Calculations with GPAW, using PBEsol, are employed to determine the biaxial strain in the (001) plane at which the volume per atom of TiAl3 (I4/mmm) equals 15.28 Å³ to within 0.07 Å³. Calculations are, however, available only at -3, -1.5, 0, +1.5 and +3 %, so the answer must be drawn from these settings alone.

We begin at 0 %, which gives 15.60 Å³. -1.5 % is the setting taken next. The reasoning is straightforward: the value is at present too high, and stretching a crystal usually gives it more volume. At -1.5 % the calculation gives 15.24 Å³. As this is within the tolerance of the target, the search is complete, having required two runs in all. An interpolation between the calculated points puts the exact value of 15.28 Å³ at roughly -1.33 %.